# Search over biaxial strain in its plane for the electron affinity of AsP (single layer)

Looking for the biaxial strain in its plane that gives AsP (single layer) an electron affinity of 4.01 eV (within 0.01 eV). Using rSCAN in GPAW. Structures were relaxed beforehand with a different method, PBEsol. The available settings are -1.5, -0.75, 0, +0.75 and +1.5 %. Nothing in between can be run.

At 0 % the value is 3.99 eV.

Under the target. A second setting is needed, +0.75 %. Result is 3.95 eV.

Direction was wrong. Other side, -0.75 %, gives 4.04 eV.

The search ends here. The results for -0.75 % and 0 % bracket 4.01 eV, but both miss the tolerance. 0 % comes closest with 3.99 eV. A line through the two results hits 4.01 eV near -0.30 %.